Finding the strain along [010] under uniaxial stress that gives TaNb2VO10 (Pm) a set uniaxial stress

Find, with PBE in VASP, the strain along [010] under uniaxial stress that gives TaNb2VO10 (Pm) a uniaxial stress of -5.2 GPa within 0.5 GPa. The available settings are -2.4, -1.2, +1.2 and +2.4 %, and no others.

First, at +2.4 %, the result is 4.8 GPa.

The current value is too high. As more stretching needs more tensile stress, -1.2 % is the setting to try next. It gives -2.5 GPa.

A straight line through the last two runs reaches the target near -2.5 %. The nearest available setting, -2.4 %, gives -5.0 GPa.

This matches -5.2 GPa within the tolerance. The search ends after three runs.

The runs are listed below in the order in which they were made.

\begin{tabular}{lr}
\hline
strain (\%) & uniaxial stress (GPa) \\
\hline
2.4 & 4.8 \\
-1.2 & -2.5 \\
-2.4 & -5.0 \\
\hline
\end{tabular}